At which strain along [0001] under uniaxial stress does the mean nearest-neighbour distance of TaMo3As4 (P-6m2) reach 2.5827 Å, within 0.0010 Å? We answer this with calculations using PBE in GPAW 26.7.0. Settings in between cannot be run. The allowed settings are -1, 0, +1 and +2 %.

The first setting tried is 0 %. It yields 2.5749 Å. So far the result is too low. Since stretching a crystal usually moves its atoms apart, we move to +1 %. The result is 2.5804 Å.

The step went in the right direction. It was not large enough. At +2 % we get 2.5862 Å. No setting meets the tolerance. The neighbouring settings +1 % and +2 % bracket the target of 2.5827 Å. The closest result comes from +1 % and is 2.5804 Å. A straight line between the two results gives about +1.4 % for the target.